The runs below seek the pressure at which NaZnCO3F (P-6m2) has a minimum direct gap of 4.153 eV, within 0.020 eV. All of them were carried out with HSE06@PBE in GPAW 26.7.0. The crystal structures used here had already been relaxed with r2SCAN before these calculations were run. Runs can be carried out at 0, 2, 4 and 6 GPa and at no other settings.

Starting at 0 GPa, the value obtained is 3.902 eV. The search began at one end of the settings, where the result turned out too low. Only one direction was left open after that, and the following run, at 2 GPa, gave 4.034 eV. Drawing a straight line through the two most recent results puts the target at about 3.8 GPa. The closest setting that can be used is 4 GPa, which gives 4.153 eV. With this the search was complete, since the result is within the tolerance.